# Choosing among crystals that contain phosphorus by maximum zone-centre phonon frequency without LO shift

Exercise: which of 9 crystals that contain phosphorus has a maximum zone-centre phonon frequency without LO shift of 388.24 cm⁻¹, within 20.00 cm⁻¹? The maximum zone-centre phonon frequency without LO shift is calculated with PBE in Quantum ESPRESSO, one candidate at a time.

Each candidate's bulk modulus is known from earlier calculations and is shown in the table.

| candidate | structure | bulk modulus (GPa) |
|---|---|---|
| Al2BP2N | P3m1 | 113.3 |
| AlGaPN | P3m1 | 100.9 |
| Al3As2P | Imm2 | 72.1 |
| CsScPBr | R3m | 31.2 |
| AlIn2As2P | I-4m2 | 58.6 |
| Nb2AsP3 | Cm | 145.0 |
| SnP | rock salt | 75.1 |
| AlB2PN2 | P3m1 | 203.5 |
| AlB2SbP2 | P3m1 | 100.6 |

Earlier results for crystals that contain phosphorus show that those with a higher bulk modulus mostly have a higher maximum zone-centre phonon frequency without LO shift. We use this to choose the next candidate.

For CsScPBr, the first candidate, we get 286.83 cm⁻¹.

The value is below the target. The next candidate should have a higher bulk modulus. We take AlIn2As2P, whose bulk modulus is 58.6 GPa. The result is 346.42 cm⁻¹.

The last two results define a straight line. On it, the target falls at a bulk modulus of about 77.8 GPa. SnP comes closest, with 75.1 GPa, and gives 117.55 cm⁻¹.

For SnP the value moved the wrong way. The rule of thumb fails here. The bulk modulus alone does not decide the result. We continue. We are too low. A crystal with a higher bulk modulus should help. Nb2AsP3 has 145.0 GPa and gives 380.80 cm⁻¹.

The search ends here, since this crystal is the one we looked for.